### A target maximum atomic spin moment among crystals of two elements

Calculations with PBEsol in SIESTA are run on one candidate at a time to find which of 16 crystals of two elements has a maximum atomic spin moment of 1.7 μB, within 0.1 μB.

Below is the density of states near the Fermi level of each candidate, taken from earlier calculations.

```
candidate    structure  DOS within 0.2 eV of the Fermi level (states/eV per atom)
Fe3Ni             C2/m                                                        1.1
CrP        zinc blende                                                        0.5
MnAu         CsCl type                                                        0.6
NiPt             P-3m1                                                        1.9
MnAs          P6_3/mmc                                                        0.9
Co4Pd           I4/mmm                                                        1.1
MnPt            P4/mmm                                                        0.4
MnCo         CsCl type                                                        0.9
Fe4Ni3            Immm                                                        0.7
Co2Si            P-62m                                                        0.9
CoNi3             Cmmm                                                        1.4
Co3N            P6_322                                                        1.2
FeNi2           I4/mmm                                                        0.8
Fe5Pt3           Im-3m                                                        1.3
Fe3Ni2          I4/mmm                                                        0.6
Ni3Au             Pmmm                                                        1.4
```

Earlier results for crystals of two elements show that those with a higher density of states near the Fermi level mostly have a smaller maximum atomic spin moment, which guides the choice. The first candidate is CrP, with a maximum atomic spin moment of 2.3 μB. Too high, so the search moves to a higher density of states near the Fermi level and takes FeNi2, with 0.8 states/eV per atom. The result is 2.6 μB. The result for FeNi2 moved away from the target, against the rule of thumb, so the density of states near the Fermi level is not all that counts. The search continues. As the value is above the target, Fe3Ni is chosen next for its higher density of states near the Fermi level of 1.1 states/eV per atom. It yields 2.5 μB. Above target. Next is CoNi3, whose density of states near the Fermi level is higher, at 1.4 states/eV per atom. It returns 1.6 μB. That matches the target of 1.7 μB within the tolerance, so this is the crystal looked for, found after four runs.